Using HSE06 in VASP, I searched 13 films that contain titanium for an ionisation energy of 7.10 eV, within 0.10 eV, one calculation at a time. The geometries were relaxed beforehand, using PBEsol.

I started from earlier calculations, which provide the band gap of every candidate, as listed below.

| candidate | crystal structure | film | band gap (eV) |
|---|---|---|---|
| TiSiN2O(010) | Cc | 11.6 Å | 3.06 |
| Ti3SeO5(001) | – | 14 Å, Se at the surface | 2.64 |
| KTi2AlO6(110) | Amm2 | 6.4 Å | 1.53 |
| TiPtSi(010) | Pnma | 3.8 Å | 0.22 |
| Sc2TiSiO7(010) | Cm | 4.3 Å | 4.85 |
| Ti3Sn3Se2S10(110) | – | 8 Å, Se at the surface | 1.32 |
| Ti2CO2(100) | I-4m2 | 9.8 Å | 0.88 |
| TiSiO4(110) | Imm2 | 14.6 Å | 1.96 |
| Hf2Ti2SeO7(100) | – | 8 Å, Se at the surface | 3.95 |
| ZrTiO4(010) | P2/c | 11.0 Å | 4.38 |
| Ti2SeO3(001) | – | 9 Å, Se at the surface | 2.73 |
| TiC(110) | zinc blende | 11.6 Å | 0.80 |
| TiSiC2(11-20) | P3m1 | 4.9 Å | 1.22 |

Earlier results for films that contain titanium show that those with a larger band gap mostly have a higher ionisation energy, and I used this to guide my choice.

The first candidate is TiPtSi(010), and its ionisation energy comes out as 4.56 eV.

Falling short of the target, I turned to a crystal with a larger band gap, Ti2SeO3(001) at 2.73 eV. It gives 7.27 eV.

By a straight line through the last two points, the target should lie at a band gap near 2.57 eV. I chose Ti3SeO5(001) (2.64 eV) and got 7.25 eV.

That is too high, so next comes a crystal with a smaller band gap: KTi2AlO6(110), with 1.53 eV. It gives 4.59 eV.

That is too low, so next comes a crystal with a larger band gap: TiSiO4(110), with 1.96 eV. It gives 7.12 eV.

This is the crystal I was looking for, and the search ends after five runs.